Suppose we need a crystal with a transverse speed of sound of 1.80 km/s, within 0.10 km/s, and we have 9 crystals of four elements to choose from. The transverse speed of sound is calculated with LDA in Quantum ESPRESSO 7.5, one candidate at a time. Earlier calculations have already provided the volume per atom for every candidate, as shown in the table below.

```
candidate,volume per atom (Å³)
ZnCd2HgTe4 (P-4m2),31.644
YSc2InN4 (Pmm2),12.006
Ca2SiGeO6 (Fm-3m),9.478
HfMnIrGe (F-43m),14.099
ScAlIn2N4 (Cmmm),10.943
BaGaO2F (P4/mmm),12.417
K2Mg2SbP (Imma),26.737
Ba2TiNbO6 (Fm-3m),12.780
GaInCdTe4 (I-4),31.245
```

Earlier work on crystals of four elements shows a trend that helps here, since a larger volume per atom tends to come with a lower transverse speed of sound. Following this trend, we can pick the next candidate more sensibly.

We begin with Ba2TiNbO6, whose transverse speed of sound comes out as 4.15 km/s. The result is too high. Following our rule, we turn to K2Mg2SbP, which has a larger volume per atom of 26.737 Å³, and obtain 2.48 km/s. This is too high, so we next try a crystal with a larger volume per atom: GaInCdTe4, whose volume per atom is 31.245 Å³. It gives 1.75 km/s. This crystal therefore meets the target of 1.80 km/s within the tolerance, and the search stops after three runs.